# Which biaxial strain in its plane puts the band gap of MoSe2 (single layer) where we want it

The question is at which biaxial strain in its plane the band gap of MoSe2 (single layer) reaches 1.86 eV, within 0.01 eV. I answered it with HSE06@PBE calculations in GPAW 26.7.0. The crystal structures were relaxed beforehand with PBE, not with the method used for these values. Only the following settings are available for the runs: -1, -0.5, 0, +0.5 and +1 %.

Starting at 0 %, the run gives 1.93 eV.

Too high, but a single run doesn't show the trend. A second run at -1 % gives 2.00 eV.

A straight line through the last two runs reaches the target at about +1.00 %. The nearest available setting is +1 %, which gives 1.81 eV.

The linear estimate through the last two runs is about +0.47 %. Running the nearest setting, +0.5 %, gives 1.87 eV.

The result is within the tolerance around the target, which ends the search after four runs.